Which of the films with (11-20) faces that contain germanium meets the electron affinity requirement

We calculate the electron affinity of 11 films with (11-20) faces that contain germanium one by one with r2SCAN in GPAW 26.7.0 until one lands within 0.05 eV of 3.16 eV.

For each candidate, the band gap is known from earlier calculations and appears in the following table.

```json
[
  {"candidate": "CaGaGeH(11-20)", "crystal structure": "P3m1", "film": "4.2 Å", "band gap (eV)": 0.7},
  {"candidate": "Ge5C(11-20)", "crystal structure": "P3m1", "film": "7.5 Å", "band gap (eV)": 0.2},
  {"candidate": "Si3Ge2Sn(11-20)", "crystal structure": "P3m1", "film": "6.0 Å, H-capped", "band gap (eV)": 1.7},
  {"candidate": "GeSn2Te2Se(11-20)", "crystal structure": "P3m1", "film": "4.3 Å", "band gap (eV)": 1.1},
  {"candidate": "Ge3Sn2C(11-20)", "crystal structure": "P3m1", "film": "3.9 Å", "band gap (eV)": 0.5},
  {"candidate": "CsGeCl3(11-20)", "crystal structure": "R3m", "film": "7.7 Å", "band gap (eV)": 3.6},
  {"candidate": "GeSnSeS(11-20)", "crystal structure": "R3m", "film": "4.0 Å", "band gap (eV)": 1.4},
  {"candidate": "Si3Ge2C(11-20)", "crystal structure": "P3m1", "film": "3.6 Å", "band gap (eV)": 0.8},
  {"candidate": "Si3Ge2SnC2(11-20)", "crystal structure": "P3m1", "film": "3.6 Å", "band gap (eV)": 1.2},
  {"candidate": "SiGeSn2(11-20)", "crystal structure": "P3m1", "film": "8.4 Å, H-capped", "band gap (eV)": 1.2},
  {"candidate": "Si2Ge(11-20)", "crystal structure": "P3m1", "film": "5.8 Å, H-capped", "band gap (eV)": 1.7}
]
```

Earlier results for films with (11-20) faces that contain germanium show that a larger band gap mostly goes with a smaller electron affinity. This guides the choice of the next candidate.

Starting with GeSn2Te2Se(11-20), we obtain 3.82 eV. Too high. The next choice is Si3Ge2Sn(11-20), with a larger band gap of 1.7 eV, and it returns 3.15 eV. That result matches the target within the tolerance, and this crystal is the one the search looks for.